Finding the right strain along [001] under uniaxial stress for a target mean nearest-neighbour distance in Fe3Co4Pt (Cmmm)

My question here is simple: what strain along [001] under uniaxial stress brings the mean nearest-neighbour distance of Fe3Co4Pt (Cmmm) to 2.4302 Å, give or take 0.0006 Å? To find out, I ran PBEsol calculations in GPAW. Only the following settings could be computed: -2.4, -1.2, 0, +1.2 and +2.4 %.

At 0 %, the result is 2.4315 Å. So far the value was too high. It is well established that stretching a crystal usually moves its atoms apart, so the next setting to try was -1.2 %, and it gave 2.4287 Å. No available setting meets the target of 2.4302 Å within the tolerance. It sits between the results for -1.2 % and 0 %, which are neighbours, and the nearer one is 0 % at 2.4315 Å. Interpolating linearly between the two puts the target at about -0.6 %.